I looked for the pressure that brings the volume per atom of Be (hcp) to 7.56 Å³, within 0.02 Å³, using PET-OMAD-S in UPET 0.3.1 and trying one setting after another. Runs are possible only at 0, 1.5, 3, 4.5 and 6 GPa, so that is the set of settings to choose from.

The first run, at 0 GPa, gave 7.82 Å³. Since the value was too high and pressure lowers the volume per atom, the sensible next step was 1.5 GPa. It gave 7.73 Å³.

A linear estimate from the last two runs gives roughly 4.3 GPa, and since 4.5 GPa is the nearest available setting, I ran that and obtained 7.56 Å³. Since this lies within the tolerance, the search was complete after three runs.